**A screen of crystals that contain lanthanum by mean nearest-neighbour distance**

The question addressed here is which of 14 crystals that contain lanthanum reaches a mean nearest-neighbour distance of 2.693 Å, allowing a deviation of 0.040 Å. Candidates were calculated singly with WC in Quantum ESPRESSO.

The table below lists the mean atomic mass of each candidate, which is already known.

```
candidate  structure  mean atomic mass (u)
LaS        rock salt                    85
RbLaHf2O6     P4/mmm                    68
LaScAl2O6        R32                    33
LaP        rock salt                    85
LaSi2         P4_132                    65
LaPd5         P6/mmm                   112
La3ScO         Pm-3m                    96
La2O3          P-3m1                    65
LaTi2BiO6        R32                    54
LaNbO4         P-4m2                    49
RbLaTi2O6     P4/mmm                    42
La2Br3F3         P-6                    72
La2O3         P6/mmm                    65
LaAg       CsCl type                   123
```

Earlier results for crystals that contain lanthanum show that those with a higher mean atomic mass mostly have a larger mean nearest-neighbour distance. This tendency guides the choice of the next candidate.

For LaSi2, the first candidate, the calculated mean nearest-neighbour distance is 2.618 Å.

The next candidate is RbLaHf2O6, selected for its higher mean atomic mass of 68 u, since the previous value was too low. Its result is 2.210 Å.

Contrary to the rule of thumb, the result for RbLaHf2O6 moved away from the target, so the mean atomic mass is evidently not the only factor. The search continues. As the result falls short of the target, the search moves to a higher mean atomic mass. The next candidate, La3ScO (96 u), yields 2.727 Å.

This crystal meets the target within the tolerance and is the one sought.